On the thickness of a film with (001) faces required for a given minimum direct gap in AlN (rock salt)

The aim is to find the thickness of a film with (001) faces at which AlN (rock salt) has a minimum direct gap of 3.44 eV, to within 0.02 eV. Calculations were carried out with revPBE in FLEUR MaX-R8.1. The geometries were taken from an earlier relaxation performed with PBEsol. The setting may take the values 4, 6.1, 8.1 and 10.1 Å and no others.

At 6.1 Å, the initial calculation yields 3.33 eV. A second run at 8.1 Å is needed to find the direction, since the value so far is too low. It returns 3.45 eV. As this lies within the tolerance around the target value, 3.44 eV, the search stops here after two runs.